**A screen of crystals of three elements by Fermi velocity**

Out of 16 crystals of three elements, which one has a Fermi velocity of 4.061 ×10⁵ m/s (within 0.300 ×10⁵ m/s)? To find out, we calculated the Fermi velocity for the candidates one after the other, using PBEsol in GPAW 26.7.0.

The table below lists the mean nearest-neighbour distance of each candidate, taken from earlier calculations.

| candidate | structure | mean nearest-neighbour distance (Å) |
|---|---|---|
| HfMoN2 | P-3m1 | 2.2058 |
| Cu2PdSn | F-43m | 2.6665 |
| TiCrSi2 | Imm2 | 2.4725 |
| MgZnTe2 | R-3m | 2.8695 |
| Li2MgIn | Heusler | 2.8728 |
| MnGaPt2 | Heusler | 2.6608 |
| TiWSi2 | Pmm2 | 2.6004 |
| AlCoAg | I4mm | 2.4927 |
| MoSiC2 | P3m1 | 1.9270 |
| VSnO2 | R-3m | 2.1014 |
| Ni2AuSn | P-6m2 | 2.5131 |
| Mn2TeO | R-3m | 2.3629 |
| Ca2GaPb | Amm2 | 3.0113 |
| NbAg2Rh | P4/mmm | 2.6427 |
| GaFe2Co | Heusler | 2.4651 |
| TaCu2Rh | P4/mmm | 2.6320 |

Previous results for crystals of three elements suggest that the mean nearest-neighbour distance and the Fermi velocity tend to rise together: a larger mean nearest-neighbour distance mostly means a higher Fermi velocity. We let this guide our choice.

1. First we calculated Mn2TeO: 2.486 ×10⁵ m/s.
2. The value is below the target, so we picked Ni2AuSn, which has a larger mean nearest-neighbour distance (2.5131 Å). Its result is 4.540 ×10⁵ m/s.
3. Drawing a straight line through the two latest results, we expect the target near a mean nearest-neighbour distance of 2.4781 Å. The closest remaining candidate is TiCrSi2 at 2.4725 Å, which gives 3.331 ×10⁵ m/s.
4. This is lower than we want, so we went to AlCoAg, whose mean nearest-neighbour distance of 2.4927 Å is larger. We get 4.181 ×10⁵ m/s.

So this is the crystal we were looking for.